The runs below search 10 crystals of the Cu3Au type for one whose minimum optical phonon frequency is 118.5 cm⁻¹, allowing 4.0 cm⁻¹ either way. Each run covers one candidate and uses PBE in VASP 6.6.1.

The table below lists the mean atomic mass of each candidate, which was known before the search began.

```
candidate  mean atomic mass (u)
NbRu3                     99.03
Li3In                     33.91
Co3Ir                     92.25
FePt3                    160.27
TiPd3                     91.78
Zr3Ag                     95.39
AuPt3                    195.55
InFe3                     70.59
LaIn3                    120.84
ZrAl3                     43.04
```

Among crystals of the Cu3Au type, earlier results suggest that the minimum optical phonon frequency mostly falls as the mean atomic mass rises. The search uses this to choose the next candidate.

The search starts with Zr3Ag, whose minimum optical phonon frequency turns out to be 107.5 cm⁻¹. The last result is too low, so a crystal with a lower mean atomic mass is next: TiPd3, whose mean atomic mass is 91.78 u. It gives 133.6 cm⁻¹. That is above the target. The next candidate therefore has a higher mean atomic mass: Co3Ir, at 92.25 u, which gives 133.4 cm⁻¹. The closest result in this search was 107.5 cm⁻¹, for Zr3Ag. According to the results and the rule used to choose candidates, the wanted crystal would need a mean atomic mass between 92.25 u and 95.39 u. Among the candidates not yet tried, none lies in that range, so the search closes without a match.